Among 13 crystals of space group P3m1, the one with a minimum direct gap of 1.00 eV, within 0.07 eV, was sought by calculating one candidate after another with LDA+SOC in GPAW 26.7.0. The geometries were taken from an earlier relaxation with PBEsol.

Each candidate's mean atomic mass, available before the search, appears in the table below.

| candidate | mean atomic mass (u) |
|---|---|
| Al2GaAs3 | 58.08 |
| Al2GaSb3 | 81.49 |
| AlGa2P3 | 43.23 |
| Al3AsP2 | 36.30 |
| AlGa5As6 | 68.76 |
| Ga2AsP | 61.34 |
| Al2Ga2AsP3 | 45.16 |
| MgZnTeSe | 74.06 |
| Ga2BP3 | 40.53 |
| ZnBeTeSe | 70.24 |
| Mg3Te2S | 60.03 |
| AlGa2N3 | 34.74 |
| Al2GaP3 | 36.10 |

Since earlier results for crystals of space group P3m1 mostly pair a higher mean atomic mass with a smaller minimum direct gap, candidates were chosen with this in mind.

The first candidate is AlGa2P3, whose minimum direct gap comes out as 1.80 eV. The value is too high, which points to a crystal with a higher mean atomic mass, and Ga2AsP, whose mean atomic mass is 61.34 u, yields 0.69 eV. The two most recent results, joined by a straight line, point to a mean atomic mass near 56.28 u, and Al2GaAs3, with 58.08 u the closest of those left, gives 0.87 eV. Being too low, the result leads to Al2Ga2AsP3, a candidate with a lower mean atomic mass of 45.16 u. Its calculation gives 1.20 eV. No untried candidate lies in the range where the search now points. The results so far, read together with the guiding rule, indicate a mean atomic mass between 45.16 u and 58.08 u for the wanted crystal, and every candidate not yet computed lies outside it. The search therefore concludes here, with Al2GaAs3 at 0.87 eV as the closest result.